How to set the pressure so that Zr (bcc) reaches a chosen density

We want the pressure at which Zr (bcc) has a density of 6.68 g/cm³, give or take 0.01 g/cm³. The runs below use rSCAN in VASP. Only the following settings are available for the runs: 0, 0.5, 1 and 1.5 GPa.

The run at 0 GPa is the starting point, and it yields 6.64 g/cm³. The value so far is too low. Since pressure raises the density, the next setting to try is 0.5 GPa, and that gives 6.68 g/cm³. That is within the tolerance, so the search stops here.